## Which of the crystals that contain carbon has the wanted density

We search 13 crystals that contain carbon for a density of 8.0 g/cm³, with a tolerance of 0.4 g/cm³. Candidates are calculated one by one using PET-OMat-S in UPET 0.3.1. The following table gives the known mean atomic mass for each candidate.

| candidate | structure | mean atomic mass (u) |
|---|---|---|
| Si5PbC6 | P3m1 | 35.0 |
| HfTa2C3 | Immm | 96.1 |
| Hf7CN6 | R-3m | 96.1 |
| Nb4CN3 | P3m1 | 53.2 |
| Re6SiGeC2 | P4/mmm | 124.2 |
| SiBC | P-6m2 | 17.0 |
| Si2Ge3Sn2C | Amm2 | 65.4 |
| TaNbPC | P-6m2 | 79.2 |
| NbVC | P2/m | 52.0 |
| Hf2TaSiC2 | P3m1 | 98.3 |
| TiNbCN | P3m1 | 41.7 |
| Hf2CN | R3m | 95.7 |
| Ti3Ta3Si2C4 | P3m1 | 65.9 |

Among crystals that contain carbon, a higher mean atomic mass has mostly gone with a higher density in earlier results. The search uses this to choose candidates. The search begins with Ti3Ta3Si2C4, which gives 8.7 g/cm³. Since the value is above the target, the next choice is Nb4CN3, whose mean atomic mass is lower at 53.2 u. The result is 7.8 g/cm³. This crystal meets the target of 8.0 g/cm³, and the search stops here.